Which of 15 point defects in crystals that contain tungsten has a substitution energy of 1.3 eV, to within 0.3 eV? The substitution energy is calculated with PBEsol in GPAW, one candidate at a time. The change in volume per atom of every candidate is already known from earlier calculations. The values are these.

| candidate | crystal structure | defect | change in volume (%) |
|---|---|---|---|
| WGe2 | I4/mmm | Bi-doped, cell of 27 atoms | 2.8 |
| TaWSi2Ge2 | Amm2 | Ga-doped, cell of 36 atoms | 0.1 |
| WS3 | ReO3 type | Mo-doped, cell of 32 atoms | 0.0 |
| Al5CuWMo | P4/mmm | Co-doped, cell of 32 atoms | -0.9 |
| TaNbW2C4 | P3m1 | Bi-doped, cell of 32 atoms | 3.1 |
| Ta2NbWC4 | P3m1 | Bi-doped, cell of 32 atoms | 2.9 |
| TaCo6W | P4/mmm | Nb-doped, cell of 32 atoms | 0.4 |
| W2C | P-31m | S-doped, cell of 27 atoms | 3.0 |
| W2Si3Ge | Cmmm | Mo-doped, cell of 24 atoms | -0.1 |
| WSi2 | I4/mmm | Ta-doped, −0.5% biaxial strain in the (001) plane, cell of 27 atoms | 0.5 |
| WMoO6 | P4mm | Nb-doped, cell of 32 atoms | 1.1 |
| WC | Immm | Ge-doped, −1.5% biaxial strain in the (110) plane, cell of 32 atoms | 3.5 |
| WMoSi3Ge | P4mm | Sb-doped, cell of 24 atoms | 2.2 |
| WSiGe | I4mm | Ga-doped, cell of 27 atoms | 0.1 |
| W2MoSi6 | C222 | Re-doped, cell of 36 atoms | -0.1 |

In earlier results for point defects in crystals that contain tungsten, the substitution energy was mostly higher where the change in volume per atom was larger. This rule, limited to point defects in crystals that contain tungsten, informs the selection.

First candidate: Mo-doped W2Si3Ge. It gives -0.5 eV. Below the target, so the search moves to a larger change in volume per atom. Nb-doped WMoO6, with 1.1 %, gives -0.9 eV. The result for Nb-doped WMoO6 moved away from the target, against the rule of thumb. So change in volume per atom is not all that counts. The search continues. Since the value is too low, Sb-doped WMoSi3Ge is chosen for its larger change in volume per atom of 2.2 %. Its result is 1.5 eV. That result meets the target of 1.3 eV, and the search stops after three runs.